A hunt through crystals of space group R3m for a given shear modulus

There are 13 crystals of space group R3m to choose from. We want one with a shear modulus of 13 GPa, give or take 3 GPa. Each candidate is calculated in turn with PET-OMAD-S in UPET. Earlier calculations give the mean nearest-neighbour distance of each candidate. The table lists them.

| candidate | mean nearest-neighbour distance (Å) |
|---|---|
| Ti2NbN2 | 2.105 |
| YAlN2 | 1.990 |
| YSc2Al2N5 | 2.176 |
| AlIn4N5 | 2.073 |
| GaIn4SbAs4 | 2.602 |
| SnPb4Te4Se | 3.150 |
| Al3In2P5 | 2.409 |
| Si7GeSn2 | 2.397 |
| Mg2ZnCd2Te5 | 2.744 |
| BaZnGaPt | 2.738 |
| AlGa2In2Sb5 | 2.686 |
| MgZnO2 | 1.971 |
| Ga4BAs5 | 2.330 |

The choice follows a trend seen in earlier results for crystals of space group R3m. In these crystals, the shear modulus mostly falls as the mean nearest-neighbour distance rises. A larger mean nearest-neighbour distance usually means a lower shear modulus.

AlIn4N5 comes first. It gives 55 GPa. The result is above the target. We turn to a crystal with a larger mean nearest-neighbour distance: GaIn4SbAs4, at 2.602 Å. Its result is 26 GPa. A linear estimate points to a mean nearest-neighbour distance near 2.839 Å. The nearest remaining candidate is Mg2ZnCd2Te5, with 2.744 Å. Its result is 13 GPa. That matches the target of 13 GPa. The search ends here, after three runs.